### Finding the pressure at which SrYGaO4 (I4mm) reaches a set lattice parameter a

This search looks for the pressure at which the lattice parameter a of SrYGaO4 (I4mm) equals 3.71 Å within 0.01 Å. Each run is a PBE calculation in VASP 6.6.1. The available settings are 0, 4, 8, 12 and 16 GPa. I cannot run the calculation at any other value.

My first run is at 0 GPa and gives 3.84 Å.
The value so far is too high. Since pressure usually shortens the lattice parameters, I moved to 4 GPa, which gave 3.80 Å.
A linear estimate from the last two runs puts the target near 13.0 GPa, so I run at 12 GPa, the closest setting available. It gives 3.74 Å.
Drawing a straight line through the last two points, I expect the target at about 16.0 GPa. The run at 16 GPa, the nearest setting, gives 3.71 Å.
The search is complete after four runs, as the result falls within the tolerance.

The following table gives the complete sequence of runs, in the order I ran them.

| pressure (GPa) | a (Å) |
|---|---|
| 0 | 3.84 |
| 4 | 3.80 |
| 12 | 3.74 |
| 16 | 3.71 |